Finding a crystal with a given mean nearest-neighbour distance among crystals of three elements

The task is to find, among 11 crystals of three elements, one with a mean nearest-neighbour distance of 2.56 Å, within 0.03 Å. Candidates are calculated one after another with PBE in VASP 6.6.1.

Each candidate is listed with its mean atomic mass, which is known beforehand.

| candidate | mean atomic mass (u) |
|---|---|
| ScTaMo2 (P2/m) | 104.45 |
| NaHO (Cmcm) | 13.33 |
| KHg4As3 (P4/mmm) | 133.28 |
| MnNi9Pt2 (Cmmm) | 81.11 |
| La2SO2 (P-3m1) | 68.38 |
| MgSnAs2 (R3m) | 73.21 |
| ZrHf3O8 (C2/c) | 62.89 |
| MnCrSe2 (P-3m1) | 66.22 |
| YGaP2 (P3m1) | 55.14 |
| ErAuSn (half-Heusler) | 160.98 |
| CaGa3Si (I4mm) | 55.47 |

We can use a trend from earlier results for crystals of three elements: those with a higher mean atomic mass mostly show a larger mean nearest-neighbour distance. ErAuSn is the first candidate. Its result is 2.93 Å. Since the result is above the target, the next candidate should have a lower mean atomic mass. We choose KHg4As3 (133.28 u), which gives 2.89 Å. The result lies above the target, so we pick ScTaMo2, whose mean atomic mass of 104.45 u is lower. Its result is 2.77 Å. A linear estimate from the last two results places the target near a mean atomic mass of 54.00 u. The nearest remaining candidate is YGaP2 (55.14 u), which yields 2.48 Å. We next take La2SO2, whose mean atomic mass of 68.38 u is closest to the linear estimate of 68.74 u from the last two results. It gives 2.55 Å. That is within the tolerance, so the search ends with this crystal.